Problem: 12 crystals of space group I-42d are candidates for a Debye temperature of 266.1 K, within 10.0 K. We calculate them one by one with r2SCAN in GPAW.

Below, volume per atom for each candidate, taken from earlier calculations.

| candidate | volume per atom (Å³) |
|---|---|
| MgSiP2 | 20.9 |
| ZnGeP2 | 19.9 |
| MgGeAs2 | 24.7 |
| CdGeP2 | 22.5 |
| AgInTe2 | 33.9 |
| TlAgS2 | 25.7 |
| ZnSnAs2 | 25.2 |
| GeS2 | 24.2 |
| CdSnSb2 | 34.8 |
| MgSiAs2 | 23.5 |
| CdGeAs2 | 25.2 |
| NaAlTe2 | 33.8 |

For crystals of space group I-42d, earlier results show that those with a larger volume per atom mostly have a lower Debye temperature, so the choice follows volume per atom. We start with AgInTe2: 161.7 K. The result is below the target, so we move to a smaller volume per atom and take TlAgS2, at 25.7 Å³. Result: 163.9 K. Too low, so the next pick has a smaller volume per atom: ZnGeP2, 19.9 Å³, giving 444.6 K. Linear estimate from the last two results: a volume per atom of about 23.6 Å³. The closest remaining candidate is MgSiAs2, at 23.5 Å³. It gives 347.8 K. Since the value is too high, CdGeAs2 follows, its volume per atom being larger at 25.2 Å³. It yields 269.3 K. This is the crystal sought, found after five runs.